The task is to identify which of 9 crystals of space group Pm reaches a band gap of 1.8 eV within 0.2 eV. Calculations with PBEsol in the unnamed code treat one candidate at a time.

The following table reports the formation energy of each candidate from earlier calculations.

```
candidate    formation energy (eV/atom)
Cd3Ni3S4                        -0.3475
LaLuY2O6                        -3.5376
Zr2HfGeO8                       -2.8867
HfTi2WSi4                       -0.6377
Si7PbC8                          0.0412
TaNbP2O10                       -2.1454
Ca4Zr3HfS12                     -1.8208
HfTiSi4N8                       -1.1834
AlIn3As3P                       -0.2437
```

Among crystals of space group Pm, a higher formation energy mostly goes with a smaller value of band gap, according to earlier results. The search makes use of this. Starting with HfTi2WSi4, the band gap is found to be 0.0 eV. Because the result is too low, TaNbP2O10 is calculated next. Its formation energy of -2.1454 eV/atom is lower, and it yields 1.9 eV. This crystal fulfils the condition, which concludes the search.